This search looks for the biaxial strain in the (001) plane that gives ErNiSb (half-Heusler) a mean nearest-neighbour distance of 2.730 Å ± 0.001 Å. The runs are made with MACE-MPA-0 in MACE 0.3.16. The available settings are limited to -2.25, -1.5, -0.75 and 0 %.

The search starts at 0 %. The result is 2.740 Å. So far the value is too high. It is known that stretching a crystal usually moves its atoms apart. This points to -0.75 % as the next setting. The result is 2.730 Å. This lies within the tolerance. The search ends after two runs.